**Finding the biaxial strain in the (0001) plane that gives CaNi4O8 (R-3m) the wanted density**

So here's the problem: for CaNi4O8 (R-3m), what biaxial strain in the (0001) plane gives a density of 4.413 g/cm³, to within 0.010 g/cm³? We'll work it out with PBE calculations in VASP. The set of possible runs is limited to -3.6, -2.4, -1.2 and 0 %.

At -1.2 %, the first calculation comes out at 4.272 g/cm³.

The value so far is too low. We know that stretching a crystal usually lowers its density, so the next setting should lie on the side that corrects this. That points to -3.6 %, which gives 4.417 g/cm³.

Since this is within the tolerance of the target value, there is no need for another run.